# Finding the volume per atom that gives CuO (zinc blende) a chosen pressure

The task here is to find the volume per atom at which the pressure of CuO (zinc blende) comes to −0.2 GPa, within 0.5 GPa. We answer it by calculation with BLYP in VASP. Calculations are available only at the following settings: 12.1, 12.352, 12.857, 13.109 and 13.361 Å³.

The first run, at 13.109 Å³, gives −8.3 GPa. The value so far is too low. Since a smaller volume means a higher pressure, the next setting lies on the side that corrects this, and it is 12.857 Å³. It gives −6.6 GPa. A straight line through the last two runs reaches the target at about 11.91 Å³. The nearest setting available is 12.1 Å³, which gives −0.3 GPa. The target of −0.2 GPa is thus met within the tolerance, and the search ends.